### Searching films that contain zinc for a target surface energy

The aim is to find, among 9 films that contain zinc, one whose surface energy is 0.462 J/m² to within 0.030 J/m². Each candidate is calculated in turn with r2SCAN, using the unnamed plane-wave code. The table below lists the mean nearest-neighbour distance for each candidate, taken from earlier calculations.

```
candidate          crystal structure   film  mean nearest-neighbour distance (Å)
ZnP2(010)                     Pna2_1  7.6 Å                                2.235
Mg4ZnO5(010)                    Immm  4.2 Å                                2.099
MgZn3Cd2O6(10-10)               P31m  5.1 Å                                1.938
MgZn4O5(110)                  I4/mmm  4.3 Å                                2.109
Y2ZnNiO6(11-20)                  R-3  8.1 Å                                1.941
ZnCdSe2(11-20)                  P3m1  6.2 Å                                2.458
HgZnTe2(11-20)                   R3m  8.9 Å                                2.657
ZnCdO2(11-20)                   P3m1  6.7 Å                                1.964
MnZn4Se5(11-20)                  R3m  8.2 Å                                2.411
```

For films that contain zinc, earlier calculations suggest that the mean nearest-neighbour distance and the surface energy tend to move in opposite directions: a larger mean nearest-neighbour distance mostly means a lower surface energy. That guides which candidate to try.

1. First up is ZnCdSe2(11-20), with a surface energy of 0.339 J/m².
2. Below the target. MnZn4Se5(11-20) has a smaller mean nearest-neighbour distance, 2.411 Å, and gives 0.422 J/m².
3. Too low a value calls for a smaller mean nearest-neighbour distance. The candidate ZnP2(010), with 2.235 Å, is calculated next and gives 1.203 J/m².

No candidate left to try has a mean nearest-neighbour distance between 2.235 Å and 2.411 Å, which is where the results so far and the search rule place the wanted crystal. The search therefore ends without finding it. For reference, the closest value was 0.422 J/m², for MnZn4Se5(11-20).